**Setting the mean nearest-neighbour distance of La3AlO6 (Cmc2_1) by adjusting the share of La replaced by Y**

Question: at which share of La replaced by Y does the mean nearest-neighbour distance of La3AlO6 (Cmc2_1) reach 2.0314 Å, within 0.0030 Å? Calculations with SevenNet-0 in SevenNet answer it. We can run at 0, 33.3, 66.7, 83.3 and 100 % only.

The first run, at 83.3 %, gives 2.0114 Å.

This is below the target. With a single run the direction is unclear, so 66.7 % is tried next: 2.0192 Å.

The linear estimate from the last two runs is about 41 %, so the next run is at 33.3 %, the nearest setting: 2.0331 Å.

The result is within tolerance, which ends the search after three runs.